We want the pressure at which the change in volume per atom of MgSe (rock salt) reaches -5.70 %, within 0.30 %. r2SCAN calculations in VASP answer this. The runs exist for 1.5, 3, 4.5 and 6 GPa, and for no other settings.

The first run, at 3 GPa, gives -4.03 %. This is above the target. We do not yet know the direction, so a second run at 4.5 GPa follows. It yields -5.76 %. This meets the target of -5.70 %. The search ends.